This search goes through 8 crystals of space group P6_3mc looking for a band gap of 0.41 eV, within 0.04 eV. We run revPBE in GPAW on one candidate at a time.

From previous calculations we know the mean nearest-neighbour distance for every candidate. Here they are:

```
candidate  mean nearest-neighbour distance (Å)
HfC                                      2.177
NaSnN                                    2.336
ScAuGe                                   2.715
Ga3As2P                                  2.464
ScAlAu                                   2.730
SiC                                      1.905
ScAuC                                    2.336
ScGaAu                                   2.727
```

Among crystals of space group P6_3mc, a larger mean nearest-neighbour distance has mostly gone with a smaller band gap in earlier results, so that is our guide here.

1. The search opens with SiC. Its band gap is 2.22 eV.
2. To bring the value down to the target, we chose a crystal with a larger mean nearest-neighbour distance, namely ScGaAu at 2.727 Å. The result is 0.00 eV.
3. Since we fell short, the next candidate is Ga3As2P, whose mean nearest-neighbour distance is smaller at 2.464 Å. It comes out at 0.43 eV.

With that, we have found the crystal we wanted, and no further candidates need checking.